We searched 10 crystals of space group P-6m2 for one with an elastic constant C44 of 235.0 GPa, to within 5.0 GPa. Candidates were calculated one after the other with PBEsol in the unnamed code. The following table lists the mean nearest-neighbour distance of each candidate, taken from earlier calculations.

```
candidate   mean nearest-neighbour distance (Å)
HfTi2NbN4                                 2.150
VMo3N4                                    2.121
Co3Ge2                                    2.304
Sr2NiCuP2                                 2.566
Sr2NiCuSb2                                2.802
WN2                                       1.634
Ni2SbAs                                   2.455
Nb2Mo3N5                                  2.178
Sr2NiCuAs2                                2.648
AgAu2Sn                                   2.753
```

For crystals of space group P-6m2, earlier results indicate that the elastic constant C44 is mostly lower where the mean nearest-neighbour distance is larger. The choice of candidates follows this trend.

The search begins with Ni2SbAs. Its elastic constant C44 is 50.6 GPa. Too low a value calls for a smaller mean nearest-neighbour distance. The next candidate is WN2, at 1.634 Å, and it gives 234.4 GPa. With this result, the crystal is identified after two runs.